Question: which of 11 crystals that contain mercury reaches a bulk modulus of 41 GPa, within 1 GPa? I compute candidates one by one using PW91 in SIESTA 5.4.2. The table below lists the mean nearest-neighbour distance of every candidate, taken from earlier calculations.

\begin{tabular}{lrr}
\hline
candidate & structure & mean nearest-neighbour distance (Å) \\
\hline
LiHg & CsCl type & 2.824 \\
CsHgF3 & cubic perovskite & 2.515 \\
HgCdSe2 & P3m1 & 2.673 \\
HgCdTe2 & P3m1 & 2.846 \\
MgHg2N2 & P-3m1 & 2.326 \\
CdHgTeS & P3m1 & 2.652 \\
HgTe & zinc blende & 2.875 \\
Hg2SeS & R3m & 2.625 \\
Cs2CaHgF6 & Fm-3m & 2.466 \\
HgSe & wurtzite & 2.677 \\
CdHgS2 & P3m1 & 2.558 \\
\hline
\end{tabular}

Among crystals that contain mercury, a larger mean nearest-neighbour distance has mostly gone with a lower bulk modulus in earlier results. This guides which candidate I try next.

My first run is for CdHgTeS. The bulk modulus is 45 GPa. Above the target, so the next candidate should have a larger mean nearest-neighbour distance. HgSe, at 2.677 Å, gives 59 GPa. Contrary to the rule of thumb, the result for HgSe drifted away from the target. The mean nearest-neighbour distance is not the only factor. We need a lower value, so we choose HgCdTe2, with a larger mean nearest-neighbour distance of 2.846 Å. Its result is 39 GPa. A linear estimate places the target at about 2.829 Å in mean nearest-neighbour distance. Among the remaining crystals, LiHg (2.824 Å) is nearest. Its result is 41 GPa. This crystal meets the target, which ends the search after four runs.